This search looks for the pressure that gives Ge2CO6 (C222) a lattice parameter a of 4.816 Å, allowing 0.010 Å. All runs are done in UPET with PET-OMat-S+D3(BJ). The settings at which a run can be performed are 0, 2.5, 5 and 7.5 GPa, and no intermediate values are available.

The first run, at 0 GPa, gives 5.010 Å.

5 GPa is chosen next because the value so far is too high and pressure usually shortens the lattice parameters. It gives 4.817 Å. With this result inside the tolerance of the target, the search is complete.